BN (single layer): adjusting the share of B replaced by Al to match a given electron affinity

Here is a search problem. For BN (single layer), at which share of B replaced by Al does the electron affinity come to 2.17 eV within 0.02 eV? The runs use rSCAN in VASP 6.6.1. The available settings are limited to 0, 25, 50, 75 and 100 %.

As a starting point we take 25 %, which gives 1.27 eV.
Too low so far. To see which way the value moves, we make a second run at 0 %, which gives 0.87 eV.
Using a linear estimate through the last two points gives about 81 %. The nearest setting is 75 %, and there the value is 2.17 eV.
This is within the tolerance, so the search ends here.